## HfS2 (CdI2 type): density against biaxial strain in the (0001) plane

The biaxial strain in the (0001) plane is sought at which HfS2 (CdI2 type) has a density of 6.368 g/cm³, with a tolerance of 0.007 g/cm³. Calculations with MACE-MPA-0+D3(BJ) in MACE decide the question. Runs can be performed at -1.5, -1, -0.5 and 0 %, and at no other setting.

Starting at 0 %, the result is 6.220 g/cm³. Present result: too low. Relevant relation: stretching a crystal usually lowers its density. Next setting: -1 %. Result at -1 %: 6.317 g/cm³. From the last two runs a linear estimate gives about -1.53 %, so the next run is at -1.5 %, the nearest setting to it. It returns 6.368 g/cm³. The deviation from 6.368 g/cm³ is within the tolerance. The search is complete after three runs.